This search looks for the pressure at which the density of TaSn2Se3S3 (P3m1) comes to 6.41 g/cm³, within 0.01 g/cm³. Each run uses PBE+D3(BJ) in GPAW 26.7.0. Only the values 0, 0.5, 1 and 1.5 GPa can be sampled in the calculations.

The search begins at 0.5 GPa, which gives 6.26 g/cm³. The last value was too low. It is known that pressure raises the density. This points to 1.5 GPa as the next setting. The run gave 6.41 g/cm³. The value is within the tolerance. No further runs are needed. The search took two runs.